Among 9 crystals of space group P3, the aim is to find a crystal with a minimum direct gap of 1.29 eV, within 0.20 eV. The calculations use PBE in VASP and treat one candidate at a time. For every candidate, the mean atomic mass is known in advance. The values are as follows.

| candidate | mean atomic mass (u) |
|---|---|
| Si5GeSnC5 | 32.65 |
| TiSi3O8 | 21.68 |
| ZrSi3O8 | 25.29 |
| K3S2O | 32.90 |
| Si2GeSnS8 | 42.00 |
| BaNa2MgPNO8 | 27.18 |
| HfSi3O8 | 32.56 |
| TiSi2CO8 | 20.34 |
| SiGe2SnO8 | 35.00 |

Since earlier results for crystals of space group P3 show that those with a higher mean atomic mass mostly have a smaller minimum direct gap, the mean atomic mass of each candidate offered a guide to where its minimum direct gap would lie. The first result is that of TiSi3O8: 4.29 eV. This is above the target, and SiGe2SnO8 is chosen next for its higher mean atomic mass of 35.00 u. It yields 3.02 eV. The result lies above the target. The next candidate therefore has a higher mean atomic mass: Si2GeSnS8, at 42.00 u, which gives 0.93 eV. Taken together, the results so far and the rule that guided the search place the mean atomic mass of the wanted crystal between 35.00 u and 42.00 u. None of the candidates still untried falls within that interval, so the search ends here after three runs. The closest result was that of Si2GeSnS8, at 0.93 eV.